The share of Sc replaced by Y is sought at which ScB2 (P6/mmm) has a lattice parameter c of 3.7881 Å, within 0.0200 Å, using calculations with PBEsol in Quantum ESPRESSO. No settings other than 0, 25, 50, 75 and 100 % were accessible to the calculations.

A first calculation at 50 % gives 3.6644 Å. With the value too low and only one run so far, a second run at 100 % is needed. It yields 3.8224 Å. Since the target falls between the results at 50 % and 100 %, the next run is at 75 %, which gives 3.7462 Å. Neither 75 % nor 100 %, adjacent among the available settings, gives a result within the tolerance, although the target of 3.7881 Å lies between them. The better of the two is 100 %, with 3.8224 Å. A straight line through both results meets the target at roughly 89 %.